We search 15 crystals that contain gallium for one with a minimum direct gap of 4.64 eV (to within 0.20 eV), calculating candidates one by one with r2SCAN in GPAW 26.7.0. Structural relaxation was done separately, with PBEsol.

The mean atomic mass is already known for each candidate and is listed below.

```
candidate,structure,mean atomic mass (u)
AlGaInAs3,Cm,72.72
YGa2InN4,P-42m,49.90
Y2GaBN4,Pm,39.30
Ga4SbAsP2,Pmm2,67.19
ScAlGaInN4,P2/m,39.06
ScGa2InO6,P-3m1,39.52
AlGaSbAs,Pmm2,73.35
Ca2GaAgTe4,I-42m,96.02
Ga6AsP5,P3m1,54.01
Al2GaN3,P-3m1,27.62
MgAlGaO4,Imma,26.43
GaInO3,R3c,46.51
YGaN2,R-3m,46.66
Sc2GaN3,P-3m1,33.61
AlGa4InN6,P3m1,42.06
```

Among crystals that contain gallium, a higher mean atomic mass has mostly gone with a smaller minimum direct gap in earlier results. We use this to pick candidates.

We start with AlGa4InN6, which gives 1.35 eV. Since the value falls short, we try MgAlGaO4, whose mean atomic mass is lower at 26.43 u. It gives 4.78 eV. With this result the crystal meets the target of 4.64 eV, and we stop after two runs.